The question is which of 8 crystals of space group P2/m has a maximum atomic spin moment of 3.4 μB, within 0.1 μB. The maximum atomic spin moment is calculated with LDA in FLEUR, one candidate at a time. The crystal structures had been relaxed with PBE before these calculations. Based on earlier calculations, the candidates have the following density of states near the Fermi level:

| candidate | DOS within 0.2 eV of the Fermi level (states/eV per atom) |
|---|---|
| MnFe2Ni3 | 1.055 |
| MnFe2Co | 1.565 |
| Ti3Al2Cu | 1.075 |
| Fe2CoNi | 1.112 |
| Fe2NiPt | 0.949 |
| MnFe2Pt3 | 0.829 |
| Cr2CuS4 | 0.582 |
| MnFe2Pd3 | 0.699 |

Earlier results for crystals of space group P2/m show that those with a higher density of states near the Fermi level mostly have a smaller maximum atomic spin moment, which helps guide the choice. Starting with MnFe2Pd3, the result is 3.6 μB. To bring the value down, MnFe2Pt3 is next, as its density of states near the Fermi level is higher (0.829 states/eV per atom). The result is 3.4 μB. Close enough: this is the crystal that was wanted.